## Finding the pressure that gives HfO2 (P4_2/nmc) a desired density

Suppose we need the density of HfO2 (P4_2/nmc) to be 11.13 g/cm³, within 0.05 g/cm³. Calculations with PBE in VASP tell us which pressure achieves this. Calculations are available only at the following settings: 0, 5, 10, 15 and 20 GPa.

A first calculation at 10 GPa yields 10.91 g/cm³. The value so far is too low. Since pressure raises the density, the next setting to try is 20 GPa, which gives 11.35 g/cm³. Drawing a straight line through the two most recent results, the target lies at roughly 15.0 GPa. At the nearest setting, 15 GPa, the result is 11.14 g/cm³. With that, the target is met within the tolerance, and the search ends.